Looking through crystals with the Heusler structure for a given lattice parameter a

The task here is to find, among 9 crystals with the Heusler structure, a crystal whose lattice parameter a is 6.271 Å within 0.040 Å. Each candidate is calculated in turn with r2SCAN in VASP. For every candidate we already know the mean atomic mass, as given in the following table.

| candidate | mean atomic mass (u) |
|---|---|
| LiLu2Pt | 138.0 |
| LiGa2Ge | 54.8 |
| TiInNi2 | 70.0 |
| V2CrFe | 52.4 |
| Al2NiMo | 52.2 |
| LiCd2Pt | 106.7 |
| ZrGaCo2 | 69.7 |
| YCdAu2 | 148.8 |
| CdAg2Pb | 133.8 |

For crystals with the Heusler structure, earlier results indicate that the lattice parameter a is mostly larger where the mean atomic mass is higher. The choice of candidates follows this trend.

For Al2NiMo, the first candidate, the calculation yields 5.990 Å. To raise the value, the next candidate is TiInNi2, with a higher mean atomic mass, namely 70.0 u. Its result is 6.072 Å. If the value changed linearly with the mean atomic mass, the target would lie at about 113.2 u. Of the candidates still open, LiCd2Pt (106.7 u) is the closest, and it gives 6.506 Å. The search ends here without a match. Taken together, the results so far and the rule that guided the search place the wanted crystal at a mean atomic mass between 70.0 u and 106.7 u. However, none of the candidates still untried falls in that interval. The nearest result came from TiInNi2, with 6.072 Å.